# Ga2TeS2 (I4_1md): the share of Ga replaced by Al required for a prescribed static permittivity

To determine at which share of Ga replaced by Al the static permittivity of Ga2TeS2 (I4_1md) comes to 7.7 (within 0.1), we performed a series of r2SCAN calculations with the unnamed plane-wave code. Runs can be carried out only at 0, 25, 50, 75 and 100 %, with no intermediate settings.

The first run, at 25 %, gives 8.2. The result lies above the target. Because the direction of change is not yet known, a second run at 50 % was performed, which gives 7.9. From a straight line through the last two points, the target should lie at roughly 67 %. The run at 75 %, the nearest setting available, yields 7.7. This value is within the tolerance, so the search ends after three runs.